At which biaxial strain in the (001) plane does the density of Hg3SeS2 (C2) come to 8.28 g/cm³? The answer is found by calculations with PBE+D3(BJ) in Quantum ESPRESSO. A deviation of up to 0.02 g/cm³ is accepted. Calculations are restricted to the settings -1, 0, +1 and +2 %.

The starting setting is +2 %. The calculated value there is 8.16 g/cm³. The current value is too low. It is known that stretching a crystal usually lowers its density. The search therefore moves to 0 %, which gives 8.38 g/cm³. Fitting a straight line to the last two runs gives an estimate of +0.9 %. The run is made at +1 %, the nearest available setting. The result is 8.27 g/cm³. The target of 8.28 g/cm³ is reached within the tolerance. The search stops after three runs.